For TaMo2C3 (P-6m2), the strain along [0001] under uniaxial stress that brings the density to 10.52 g/cm³ within 0.01 g/cm³ was sought through calculations with PBE in VASP 6.6.1. Calculations can be performed only at the following settings: -1.6, -0.8, 0, +0.8 and +1.6 %.

The first run, at 0 %, gave 10.47 g/cm³. The result up to this point was too low. This, together with the fact that stretching a crystal usually lowers its density, led to -0.8 % being calculated next, and 10.52 g/cm³ was obtained. The target of 10.52 g/cm³ was thus met within the tolerance, and no further runs were made.